# Matching a required elastic constant C13 within crystals of space group I-4 that contain selenium

This search targets an elastic constant C13 of 36 GPa, within 1 GPa, among 12 crystals of space group I-4 that contain selenium. Each candidate is calculated separately with PET-MAD-S 1.6 in UPET. Earlier calculations give the formation energy of each candidate:

```
candidate,formation energy (eV/atom)
CdCu2SiSe4,-0.458
Cu2HgSiSe4,-0.332
CdGePbSe4,-0.473
Li2CdSiSe4,-0.973
Li2GePbSe4,-0.773
Cu2HgSnSe4,-0.325
K2ZnSiSe4,-1.049
AlGaHgSe4,-0.722
Cu2GePbSe4,-0.265
Hg5Te4Se,-0.217
AlGaAg2Se4,-0.643
LiAl2AgSe4,-1.007
```

Among crystals of space group I-4 that contain selenium, previous calculations indicate that those with a higher formation energy tend to have a higher elastic constant C13. The search uses this trend.

The first candidate is CdGePbSe4, with an elastic constant C13 of 14 GPa.

The result falls short of the target. We turn to Hg5Te4Se, whose formation energy is higher at -0.217 eV/atom, and obtain 36 GPa.

This crystal meets the target of 36 GPa within the tolerance, so the search stops here.